Finding the strain along [010] under uniaxial stress that gives TiGa2O5 (C2/c) the volume per atom I want

To find the strain along [010] under uniaxial stress at which TiGa2O5 (C2/c) has a volume per atom of 10.10 Å³ (within 0.01 Å³), I ran a series of PET-MAD-S 1.6 calculations with UPET. Keep in mind that the available settings are limited to -0.8, 0, +0.8 and +1.6 %.

At +1.6 %, the first result is 10.18 Å³. The value so far is too high, and since stretching a crystal usually gives it more volume, the next setting to try is +0.8 %, which gives 10.15 Å³.

A linear estimate from the last two results points to roughly -0.53 %. Running at -0.8 %, the nearest setting to that, gives 10.10 Å³. The result is within the tolerance, which ends the search after three runs.